There are 12 candidates, all crystals of two elements. The goal is an effective hole mass of 0.195 mₑ, with a tolerance of 0.040 mₑ. Calculations use LDA in CP2K 2026.2, one crystal at a time. The band gap of every candidate is known from earlier calculations. It is listed below.

```
candidate           band gap (eV)
CdSe (zinc blende)           0.37
SiSn (wurtzite)              0.31
Ga2Se5 (C2/m)                0.88
Sc2Se3 (R-3m)                0.90
BN (R3m)                     4.02
MgS (P4_2/mnm)               3.11
CdSe (wurtzite)              0.42
Si7Ge (Pmm2)                 0.46
CaTe (rock salt)             1.27
Si13C (R3)                   0.65
MoTe2 (P6_3/mmc)             0.65
ZnO (zinc blende)            0.64
```

Earlier results for crystals of two elements show a trend. Those with a larger band gap mostly have a larger effective hole mass. This guides the choice.

First up: CdSe (wurtzite), with a calculated effective hole mass of 0.131 mₑ. The value lies below the target. A candidate with a larger band gap is needed. ZnO, at 0.64 eV, gives 0.355 mₑ. The value lies above the target. A candidate with a smaller band gap is needed. Si7Ge, at 0.46 eV, gives 0.212 mₑ. The result matches 0.195 mₑ. This crystal is the answer.